Using r2SCAN in VASP 6.6.1, we calculate the formation energy of 11 crystals that contain molybdenum one by one until one comes within 0.090 eV/atom of -2.231 eV/atom. From previous calculations, we already know the mean nearest-neighbour distance of every candidate. They are listed below.

| candidate | mean nearest-neighbour distance (Å) |
|---|---|
| TiTaAl5Mo (P4/mmm) | 2.7646 |
| Ta2WMo3C3N3 (P31m) | 2.1723 |
| Ti4Ta2WMoSi8 (Amm2) | 2.6124 |
| Cr3Mo3Ge2 (R32) | 2.4370 |
| HfNbRu2Mo4 (P4/mmm) | 2.7344 |
| HfTiMoSi6 (P2) | 2.5510 |
| TiMoSeS (P3m1) | 2.4834 |
| BaWMoO6 (P312) | 2.0325 |
| ZrAlMoN3 (I4mm) | 2.0636 |
| MoAsP (Cmc2_1) | 2.3539 |
| K2MoO4 (spinel) | 2.0454 |

Among crystals that contain molybdenum, a larger mean nearest-neighbour distance has mostly gone together with a higher formation energy in earlier results, which helps guide the choice here. The first candidate, BaWMoO6, gives -2.504 eV/atom. The result is below the target, so we move to a larger mean nearest-neighbour distance and try Ta2WMo3C3N3, at 2.1723 Å. It gives -0.476 eV/atom. From the last two results, a straight line suggests a mean nearest-neighbour distance of about 2.0513 Å. Among the remaining crystals, K2MoO4 with 2.0454 Å is closest. It gives -2.278 eV/atom. This crystal meets the target of -2.231 eV/atom within the tolerance, and the search ends.